We want the biaxial strain in the (001) plane at which Ba2SrTi3O9 (Cmmm) has a volume per atom of 13.372 Å³, within 0.050 Å³. To find it, runs are made with SevenNet-l3i5 in SevenNet. The choice of settings is limited to -3, -1.5, 0, +1.5 and +3 %, and no further values can be calculated.

At 0 %, the starting point, the result is 12.847 Å³.

The value so far is too low. Since stretching a crystal usually gives it more volume, the next setting to try is +1.5 %, which gives 13.095 Å³.

The last two points, joined by a straight line, reach the target at about +3.2 %. The closest available setting, +3 %, gives 13.357 Å³.

The value lies inside the tolerance, so the search finishes with three runs.